### Tuning the maximum zone-centre phonon frequency without LO shift of AlCuO2 (P6_3/mmc) by biaxial strain in the (10-10) plane

The aim is to find the biaxial strain in the (10-10) plane at which AlCuO2 (P6_3/mmc) has a maximum zone-centre phonon frequency without LO shift of 851 cm⁻¹, within 2 cm⁻¹. Method: r2SCAN in the unnamed code. The search is limited to -0.8, 0, +0.8 and +1.6 %, as runs at other settings are not possible.

At 0 % the result is 862 cm⁻¹. The value is above the target. With one run the direction is unknown, so a second run follows at +0.8 %. It gives 851 cm⁻¹. This meets the target of 851 cm⁻¹ within the tolerance, and the search ends after two runs.